The aim here is to find the strain along [111] under uniaxial stress at which the maximum zone-centre phonon frequency without LO shift of Si3N4 (I-43d) reaches 932.31 cm⁻¹, to within 1.00 cm⁻¹. This was done with calculations using PET-OMAD-S in UPET. It should be said that runs could only be carried out at -2, -1, 0, +1 and +2 %, and no intermediate settings were considered.

A first run was made at +2 %, and the result is 902.77 cm⁻¹. The first run used the setting at one end of the available range, and the value it gave was too low. This meant that only the settings on one side of it were left to try, so the next run used 0 %, which gave 910.73 cm⁻¹. Moving in the same direction but further, to -1 %, gives 919.53 cm⁻¹. The last two runs, joined by a straight line, point to about -2.5 %. At -2 %, the closest setting to that, the value is 932.11 cm⁻¹. The result is within the tolerance of the target, so the search finished after four runs.